The goal here is to find, among 9 crystals of space group Pmmm, one with a Fermi velocity of 9.42 ×10⁵ m/s, within 0.09 ×10⁵ m/s. Candidates were calculated one after another with PBEsol in Quantum ESPRESSO 7.5.

Below, each candidate is listed with its mean nearest-neighbour distance as found in earlier calculations.

| candidate | mean nearest-neighbour distance (Å) |
|---|---|
| Mn2AlCu | 2.565 |
| Ti2GaRh | 2.704 |
| Hf2GaRh | 2.830 |
| Zr2GaRh | 2.857 |
| TiCoCuPt | 2.553 |
| NbAlCuRu | 2.613 |
| Hg3Sb | 3.165 |
| Co3Ag | 2.401 |
| CoNiCuPt | 2.555 |

Within crystals of space group Pmmm, the mean nearest-neighbour distance and the Fermi velocity have mostly risen together in earlier results: a larger mean nearest-neighbour distance, a higher Fermi velocity. That helps decide where to look.

The search begins with Mn2AlCu, which gives 3.15 ×10⁵ m/s. The value falls short, which points to a crystal with a larger mean nearest-neighbour distance. Next is Hg3Sb (3.165 Å), giving 9.37 ×10⁵ m/s. That settles it. This crystal is the one looked for, after two runs in total.